The aim is to find, among 8 crystals of two elements, one with a mean nearest-neighbour distance of 2.410 Å, to within 0.020 Å. Candidates are calculated one after another with LDA, using CP2K 2026.2. The table below gives the known mean atomic mass of each candidate.

```
candidate    structure  mean atomic mass (u)
GaP        zinc blende                    50
MoS2              R-3m                    53
MgCl2             Cmcm                    32
MgTe          wurtzite                    76
ScTe         NiAs type                    86
Al4Cu           I4/mmm                    34
ZrO2          fluorite                    41
TlSb2           P6/mmm                   149
```

In previous results for crystals of two elements, the mean nearest-neighbour distance is mostly larger when the mean atomic mass is higher. That trend guides which candidate to try. The search begins with TlSb2, whose mean nearest-neighbour distance is 3.165 Å. The result is too high. We move to a crystal with a lower mean atomic mass, MoS2 (53 u), which gives 2.402 Å. Since this lies within the tolerance, the search ends with this crystal.